Which biaxial strain in the (0001) plane gives Cd4TeS3 (P3m1) a density of 5.399 g/cm³, to within 0.010 g/cm³? Runs with PBEsol in VASP settle the question. Only the settings -3.6, -2.4, -1.2 and 0 % are available for runs.

Run one uses 0 % and returns 5.186 g/cm³.

The current value is too low. From physics we know that stretching a crystal usually lowers its density, so -1.2 % is the sensible next choice. It yields 5.255 g/cm³.

The last two runs, joined by a straight line, suggest about -3.7 %. The closest available choice is -3.6 %, and it yields 5.403 g/cm³.

The value is within the tolerance, and the search ends after three runs.

Here are all the runs so far, listed in the order in which they were done.

| strain (%) | density (g/cm³) |
|---|---|
| 0 | 5.186 |
| -1.2 | 5.255 |
| -3.6 | 5.403 |